The aim is to identify the pressure for which the effective electron mass of Ba2SrSi6N2O12 (P3) equals 0.593 mₑ to within 0.004 mₑ. This is addressed by calculations with VASP 6.6.1 at the r2SCAN level. Only the settings 0, 3, 6 and 12 GPa could be sampled in the runs.

A first run at 0 GPa gives 0.510 mₑ.

With the first run placed at the extreme setting and its value too low, all remaining candidates lay on one side. Of these, 3 GPa was calculated next and yielded 0.533 mₑ.

The straight line through the two latest values crosses the target at roughly 10.8 GPa. Accordingly, 12 GPa is chosen as the nearest available setting, and 0.595 mₑ is obtained.

This result meets the target within the tolerance. The search was accordingly concluded, three runs having been made in all.